We want to find the biaxial strain in the (0001) plane at which VSbSe4 (P-6m2) has a strain normal to the plane of 1.372 %, give or take 0.200 %. The runs use PBE+D3(BJ) in VASP. Keep in mind that calculations can be run only at -2, -1, +1 and +2 %, so the answer has to be one of these settings.

Our starting point is +2 %, which gives -1.839 %.
The result so far is too low, and a crystal that is stretched in a plane usually gets thinner across it. On that basis the search continues with -1 %, which returns 0.646 %.
From the last two runs, a linear estimate gives about -1.9 %. At -2 %, the nearest available setting, the result is 1.345 %.
That is close enough to the target of 1.372 %, and the search stops after three runs.